Calculations with PBE in CP2K are used to determine the biaxial strain in its plane at which the minimum direct gap of Si2AsP (single layer) equals 1.83 eV, within 0.02 eV. It is assumed that runs are possible at 0, +1, +2 and +4 % and at no other settings.

The search is begun at 0 %, where 1.96 eV is found. The value from the first run, made at a limiting setting, is too high. The search is thus confined to one side, and +1 % is tried next, giving 1.87 eV. The last step went in the right direction but not far enough, so the setting is moved further, to +4 %. This gives 1.57 eV. Since the target falls between the values obtained at +1 % and +4 %, an intermediate setting, +2 %, is chosen. The result is 1.76 eV. Between +1 % and +2 %, which are neighbours among the available settings, the result passes through 1.83 eV. Neither value is within the tolerance, however. The setting +1 % comes closest, giving 1.87 eV. If a straight line is drawn between the two results, the target is met at about +1.4 %.